We searched 12 crystals of space group I4/mmm for an elastic constant C33 of 139.3 GPa within 10.0 GPa, running PET-OMat-S in UPET 0.3.1 on one candidate at a time. The volume per atom of each candidate was known from earlier calculations:

```json
[
  {"candidate": "Na", "volume per atom (Å³)": 36.9},
  {"candidate": "EuMnSb2", "volume per atom (Å³)": 26.5},
  {"candidate": "NiPd2Si6", "volume per atom (Å³)": 15.3},
  {"candidate": "Sm2CuS4", "volume per atom (Å³)": 20.9},
  {"candidate": "Nb4CrN5", "volume per atom (Å³)": 10.7},
  {"candidate": "Co3Cu2Pt2", "volume per atom (Å³)": 12.6},
  {"candidate": "YAg2B2C", "volume per atom (Å³)": 13.8},
  {"candidate": "La2FeO4", "volume per atom (Å³)": 13.9},
  {"candidate": "MnPt4", "volume per atom (Å³)": 15.2},
  {"candidate": "FePd4Pt3", "volume per atom (Å³)": 15.1},
  {"candidate": "NiW2", "volume per atom (Å³)": 14.6},
  {"candidate": "Ta8Cr", "volume per atom (Å³)": 17.6}
]
```

For crystals of space group I4/mmm, a larger volume per atom had mostly come with a lower elastic constant C33 in earlier results, so the search followed that trend. The first candidate was Ta8Cr, with an elastic constant C33 of 258.6 GPa. Too high: the next choice was EuMnSb2, whose volume per atom was larger at 26.5 Å³. The result was 25.6 GPa. The linear estimate pointed to a volume per atom of about 22.2 Å³. Among the remaining candidates, Sm2CuS4 was nearest with 20.9 Å³, and it gave 142.2 GPa. This was the crystal being looked for, and the search ended there.